Which thickness of a film with (001) faces gives Zr2HfCN2 (Immm) a density of states near the Fermi level of 0.403 states/eV per atom, within 0.002 states/eV per atom? Runs with PBE in VASP settle it. The available settings are 4.9, 9.8, 14.7 and 19.6 Å, and no others.

At 9.8 Å, the first result is 0.400 states/eV per atom.

The value falls short of the target. To find the direction, a second run is made at 4.9 Å. It gives 0.404 states/eV per atom.

The result is close enough to 0.403 states/eV per atom, and the search ends here.